**Screening crystals of space group I-4m2 that contain sulfur by band gap**

10 crystals of space group I-4m2 that contain sulfur are candidates. Target band gap: 3.70 eV, within 0.09 eV. Each is calculated in turn with HSE06@PBE in GPAW. Structures were relaxed beforehand with PBEsol. Mean atomic mass, already known, for each candidate:

| candidate | mean atomic mass (u) |
|---|---|
| LiZnAgS2 | 49 |
| MgCd2S3 | 58 |
| Zn2CdSeS2 | 64 |
| Mg3Se2S | 44 |
| MgHg2S3 | 87 |
| MgZn2Se2S | 58 |
| MgZn2S3 | 42 |
| Mg3SeS2 | 36 |
| Cd3Te2S | 104 |
| Zn2PbSeS2 | 80 |

For crystals of space group I-4m2 that contain sulfur, earlier results link a higher mean atomic mass mostly to a smaller band gap, which guides the next choice.

Mg3SeS2 first: 3.93 eV. This is too high, so a crystal with a higher mean atomic mass is taken next: MgZn2S3, whose mean atomic mass is 42 u. It gives 3.65 eV. This crystal meets the target of 3.70 eV within tolerance. Search ends.